This search goes through 12 crystals that contain fluorine to find a volume per atom of 11.349 Å³, within 0.300 Å³. We calculate the volume per atom with PBEsol in GPAW for one crystal at a time. The table below lists the mean atomic mass of each candidate, which is already known:

| candidate | mean atomic mass (u) |
|---|---|
| CsTlSnF6 (P3m1) | 63.3 |
| AlF3 (R-3c) | 21.0 |
| RbNaBeF4 (P6_3) | 27.6 |
| K2NaRhF6 (Fm-3m) | 31.8 |
| PbF3 (Fm-3m) | 66.0 |
| ZrSiN2F2 (Fdd2) | 30.9 |
| BaSrPb2HF7 (Amm2) | 64.4 |
| ZnPtF6 (R-3) | 46.8 |
| CuF2 (P4_2/mnm) | 33.8 |
| KNa2ScF6 (Fm-3m) | 24.4 |
| LuF3 (ReO3 type) | 58.0 |
| TlCuF4 (R-3m) | 57.3 |

Earlier results for crystals that contain fluorine guide the search. In these crystals, the volume per atom is mostly larger when the mean atomic mass is higher.

The search starts with K2NaRhF6, whose volume per atom comes out as 14.653 Å³.

This is too high, so the next candidate has a lower mean atomic mass: AlF3, with 21.0 u. It gives 11.049 Å³.

The crystal thus fulfils the condition, and the search ends after two runs.